The goal is a crystal with a substitution energy of 3.01 eV. A deviation of up to 0.02 eV is accepted. There are 9 tantalum-doped crystals that contain silicon to choose from. We calculate them one by one with PET-MAD-S 1.6 in UPET 0.3.1. Earlier calculations provide the distance to the site's neighbours for each candidate, as listed in the table.

| candidate | crystal structure | defect | mean distance to neighbours (Å) |
|---|---|---|---|
| MoSi2 | P6_222 | Ta-doped, cell of 27 atoms | 2.63 |
| TiSi2 | Cmcm | Ta-doped, cell of 30 atoms | 2.68 |
| Ti4Si3Ge | Fmmm | Ta-doped, cell of 32 atoms | 2.79 |
| Ti3VSi4 | Pmmm | Ta-doped, cell of 32 atoms | 2.76 |
| YIr2Si2 | P4/nmm | Ta-doped, cell of 30 atoms | 3.11 |
| YNbSi4 | Amm2 | Ta-doped, cell of 30 atoms | 2.72 |
| NbSi2 | P6_422 | Ta-doped, cell of 27 atoms | 2.69 |
| Si3PbC4 | P3m1 | Ta-doped, cell of 32 atoms | 2.06 |
| TiSi | Cmmm | Ta-doped, cell of 32 atoms | 2.77 |

Earlier results for tantalum-doped crystals that contain silicon show that those with a larger distance to the site's neighbours mostly have a higher substitution energy. This guides the choice of candidate.

For Ta-doped NbSi2, the first candidate, the substitution energy is 0.21 eV.

Too low. The next candidate should have a larger distance to the site's neighbours. Ta-doped YIr2Si2, at 3.11 Å, gives 3.02 eV.

The crystal matches the target within the tolerance. The search ends.